**Zr3HfO8 (P4/mmm): finding the pressure that gives the wanted density**

To find the pressure at which the density of Zr3HfO8 (P4/mmm) comes to 7.66 g/cm³ (within 0.01 g/cm³), I ran PBEsol calculations in VASP. As for the grid, it covers 0, 2.5, 5 and 7.5 GPa and nothing in between, since no other settings could be run.

I began at 0 GPa and got 7.46 g/cm³.

The value so far is too low. Since pressure raises the density, the next setting to try is 5 GPa, which gave 7.60 g/cm³.

Based on a straight line through the previous two runs, about 7.1 GPa should do it. Running at 7.5 GPa, the nearest option, gives 7.66 g/cm³.

That is within tolerance of the target, so the search stops here.

For reference, this table lists every run from the steps above, in order.

```
pressure (GPa)	density (g/cm³)
0	7.46
5	7.60
7.5	7.66
```